Let's find the pressure at which the maximum zone-centre phonon frequency without LO shift of FeNi (P4/mmm) hits 313 cm⁻¹, within 2 cm⁻¹. We use the unnamed code with PBEsol for each run. The list of possible settings is short: 0, 5, 10 and 15 GPa. Nothing outside that list can be run.

We begin at 0 GPa, which gives 302 cm⁻¹. Since the first run sat at one end of the range and its value was already too low, there is only one direction left to go. So we move to 5 GPa, which gives 314 cm⁻¹. That meets the target: at 5 GPa the value is 314 cm⁻¹, close enough to 313 cm⁻¹. It took two runs in total.